At what thickness of a film with (11-20) faces does the mean nearest-neighbour distance of TaNbC2 (P-6m2) reach 2.100 Å, to within 0.002 Å? In this example we answer that question with PBEsol calculations in VASP 6.6.1. Each calculation has to use one of the settings listed here: 4.5, 6, 7.6 and 9.1 Å.

Starting at 9.1 Å, we obtain 2.153 Å. Our first run sat at one end of the range of settings, and the value it gave was too high. The only way forward is towards the other end, so we try 7.6 Å next and obtain 2.131 Å.

We are getting closer, but not yet there. Going further, to 6 Å, gives 2.100 Å. The result is close enough to the target value of 2.100 Å, so no further runs are needed.